**Searching crystals of three elements for a target maximum zone-centre phonon frequency without LO shift**

Using optB88-vdW in CP2K, we go through 16 crystals of three elements one by one, looking for a maximum zone-centre phonon frequency without LO shift of 363.52 cm⁻¹ within 20.00 cm⁻¹. The table below lists the mean nearest-neighbour distance for each candidate, taken from earlier calculations.

| candidate | mean nearest-neighbour distance (Å) |
|---|---|
| La2AlSi (Amm2) | 2.90 |
| WSnS4 (P-6m2) | 2.53 |
| Li2BrCl (P3m1) | 2.41 |
| GaInSe2 (P6_3mc) | 2.61 |
| Ba3GeS4 (Pm-3m) | 3.15 |
| Cd4Te3S (Pm-3m) | 3.01 |
| CdSiAs2 (I-42d) | 2.48 |
| LiCoO2 (R-3m) | 1.98 |
| Al4As3P (P-43m) | 2.43 |
| CaPCl (I4mm) | 2.50 |
| Ba3PbS4 (Pm-3m) | 3.19 |
| SrSnO2 (P4mm) | 2.32 |
| SrSiN2 (P4/nmm) | 2.00 |
| SrHg2As2 (R-3m) | 2.82 |
| GeSb2S4 (I-4m2) | 2.75 |
| Li3NbS4 (P-43m) | 2.37 |

Earlier results for crystals of three elements show that those with a larger mean nearest-neighbour distance mostly have a lower maximum zone-centre phonon frequency without LO shift, which helps choose where to look next. We start with Li2BrCl, which gives a maximum zone-centre phonon frequency without LO shift of 383.74 cm⁻¹. The value lies above the target, and Al4As3P, whose mean nearest-neighbour distance of 2.43 Å is larger, is tried next. The result is 390.42 cm⁻¹. The result for Al4As3P moved away from the target, against the rule of thumb, so the mean nearest-neighbour distance is clearly not all that counts. We carry on with the search. Being too high, this points towards a larger mean nearest-neighbour distance. The candidate CdSiAs2, with a mean nearest-neighbour distance of 2.48 Å, gives 364.22 cm⁻¹. That fits the target of 363.52 cm⁻¹, so this crystal is the answer.